# Lattice parameter c of LaInN2 (P4/mmm) as a function of pressure

This entry tracks a search over pressure for LaInN2 (P4/mmm). The target is a lattice parameter c of 4.9545 Å within 0.0070 Å, and each run uses PET-OMat-S in UPET. Only 0, 3, 6 and 12 GPa are available as settings for the runs.

A first run is made at 0 GPa and gives 4.9751 Å. Because pressure usually shortens the lattice parameters, a value that is too high means stepping toward 3 GPa. Result: 4.9426 Å. Between the neighbouring settings 0 GPa and 3 GPa the result passes 4.9545 Å, but neither run lands within tolerance. Best available is 3 GPa (4.9426 Å). Interpolating linearly gives about 1.9 GPa.